Sought is the biaxial strain in the (100) plane at which Li3PO4 (Pmn2_1) has a volume per atom of 10.104 Å³, within 0.020 Å³. Calculations with PBE in ABINIT are used. Calculations can be carried out only at -1.5, -0.75, 0, +0.75 and +1.5 %.

A first run is made at +1.5 %, giving 10.196 Å³.

It is known that stretching a crystal usually gives it more volume. With the current value too high, +0.75 % was therefore chosen next, and 10.097 Å³ was obtained.

This is within the tolerance, and the search ends.

From interpolation between the runs, about +0.803 % would give exactly 10.104 Å³.